Here we look for a crystal among 15 sulfur-doped crystals with a substitution energy of −2.20 eV, within 0.20 eV, calculating the substitution energy with r2SCAN in the unnamed code candidate by candidate. For each candidate, the distance to the site's neighbours is known from earlier calculations:

```
candidate,crystal structure,defect,mean distance to neighbours (Å)
Sc4AlN5,I4/m,"S-doped, cell of 30 atoms",2.42
ZnSnAs2,I-42d,"S-doped, cell of 32 atoms",2.55
K4PCl,R-3m,"S-doped, cell of 24 atoms",3.25
PbTe,rock salt,"S-doped, cell of 32 atoms",3.16
WMoN2,P3m1,"S-doped, cell of 32 atoms",2.31
MnCN2,R-3m,"S-doped, cell of 32 atoms",1.59
Al4SbP3,Cm,"S-doped, cell of 32 atoms",2.44
InCuO2,R-3m,"S-doped, cell of 28 atoms",2.01
Cu2ZnSnSe4,I-4,"S-doped, cell of 40 atoms",2.35
Li3N,P6/mmm,"S-doped, cell of 32 atoms",2.29
ZnI2,–,"S-doped, sheet, cell of 36 atoms",2.29
Ti2N,I4_1/amd,"S-doped, cell of 30 atoms",2.25
ZrNbN2,P-6m2,"S-doped, cell of 36 atoms",2.40
NiBr2,–,"S-doped, sheet, cell of 36 atoms",2.29
GeSb2Te4,R3m,"S-doped, cell of 28 atoms",2.68
```

In earlier results for sulfur-doped crystals, the ones with a larger distance to the site's neighbours mostly had a lower substitution energy. This serves as a guide for the search.

The search starts with S-doped Sc4AlN5, which gives 1.38 eV.

That is too high, so the next candidate has a larger distance to the site's neighbours: S-doped K4PCl, with 3.25 Å. It gives −2.24 eV.

This is the crystal that was being looked for, so the search ends here.